Tuning the lattice parameter c of SiC (P6_3mc) through the share of C replaced by N

The target is a lattice parameter c of 9.964 Å for SiC (P6_3mc). A deviation of up to 0.008 Å is acceptable. We change the share of C replaced by N and calculate with PET-OMat-S in UPET 0.3.1. Only the following settings can be chosen for a run: 0, 2.78, 6.25 and 25 %.

Let us start with 2.78 %. The result is 10.121 Å. The result is above the target. We do not yet know the direction to move. We try 0 % and get 10.128 Å. That step took us away from the target. We turn around and try 6.25 %. We get 10.111 Å. The result got closer to the target. It still has not reached it. We go on to 25 % and get 9.966 Å. This is within the tolerance. So the search stops here.